The question addressed was which of 13 crystals of space group I4/mmm that contain silicon would have a density of 6.00 g/cm³ with a tolerance of 0.20 g/cm³. Calculations with SevenNet-l3i5 in SevenNet were performed on one candidate at a time.

For all candidates, the mean atomic mass was available beforehand. The values are listed below.

\begin{tabular}{lr}
\hline
candidate & mean atomic mass (u) \\
\hline
VSi2 & 36 \\
LuFe2Si2 & 69 \\
NbSi2 & 50 \\
Ba2SiO4 & 52 \\
SiPb2O4 & 72 \\
SiO2 & 20 \\
CaNi2Si2 & 43 \\
CrSi2 & 36 \\
Co4NiSi10 & 38 \\
Co3NiSi8 & 38 \\
LaMn2Si2 & 61 \\
HfCo2Si2 & 71 \\
HfNi2Si2 & 70 \\
\hline
\end{tabular}

Earlier work on crystals of space group I4/mmm that contain silicon had shown a general tendency for a higher mean atomic mass to accompany a higher density, and the search followed this tendency.

SiO2 was calculated first, and its density was found to be 1.87 g/cm³. To raise the result, a candidate with a higher mean atomic mass was selected, namely Ba2SiO4 (52 u). It gave 5.99 g/cm³. This crystal matched the target of 6.00 g/cm³, and the search ended after two runs.